### Search among crystals that contain bismuth by effective electron mass

Which of 8 crystals that contain bismuth has an effective electron mass of 0.252 mₑ, within 0.020 mₑ? The effective electron mass is calculated for one candidate at a time with SCAN+rVV10 in VASP. For each candidate, earlier calculations provide the band gap:

```
candidate,band gap (eV)
GaWBiO6 (P312),1.84
GaBiSO6 (P312),2.73
InBiTeS2 (Pm),0.70
Bi4Te4SO (P2/m),0.33
GaBiSeO6 (P312),1.87
InBiS3 (R3m),1.35
GaBiTeO6 (P312),2.65
TaPb2BiO6 (Pmm2),1.53
```

In earlier results for crystals that contain bismuth, those with a larger band gap were mostly the ones with a larger effective electron mass. This is used to pick the next candidate.

The first candidate is GaBiTeO6, with an effective electron mass of 0.494 mₑ.

Too high. Moving to a smaller band gap, the next choice is GaWBiO6 (1.84 eV), which yields 0.705 mₑ.

With GaWBiO6, the result moved away from the target, so factors other than the band gap play a part. The search goes on. The next candidate, Bi4Te4SO, has a smaller band gap (0.33 eV), as the last result was too high. It gives 0.060 mₑ.

The last two results, joined by a straight line, point to a band gap of about 0.78 eV. Taking InBiTeS2 (0.70 eV), the closest remaining, gives 0.270 mₑ.

This is the crystal that was looked for, and the search ends here.